Which strain along [111] under uniaxial stress gives LaAlO3 (cubic perovskite) the required minimum direct gap

We search for the strain along [111] under uniaxial stress that brings the minimum direct gap of LaAlO3 (cubic perovskite) to 4.91 eV within 0.02 eV, using HSE06 in VASP 6.6.1. Before these runs, PBEsol relaxes each crystal structure. The available runs cover -4.5, -3, -1.5 and 0 % and no settings in between.

Starting at 0 %, the result is 5.05 eV. The search opens at the extreme end of the range, and the result there is too high. That leaves settings on one side only. We run -1.5 % next and obtain 4.96 eV. From the last two runs, a linear estimate gives about -2.3 %. The closest setting is -3 %, and it gives 4.85 eV. No setting meets the tolerance. The target of 4.91 eV lies between the results for the neighbouring settings -3 % and -1.5 %, but neither result comes close enough. The nearer one is -1.5 %, with 4.96 eV, and a straight line between the two results reaches the target at about -2.2 %.